Our question: at what pressure does the lattice parameter a of ZnCu2GeSe4 (I-42m) reach 5.5245 Å, within 0.0030 Å? We answer it with PET-OMAD-S calculations in UPET. The available settings are 0, 0.5, 1 and 2 GPa. No values in between can be computed here.

Our starting point is 0 GPa. There the value is 5.5505 Å. Physics tells us that pressure usually shortens the lattice parameters. The value is too high, so we step to 0.5 GPa. The result is 5.5371 Å. Fit a straight line to the last two points. The target falls at roughly 0.97 GPa. So we run at 1 GPa, the nearest setting. We get 5.5240 Å. That meets the tolerance. No further runs are needed.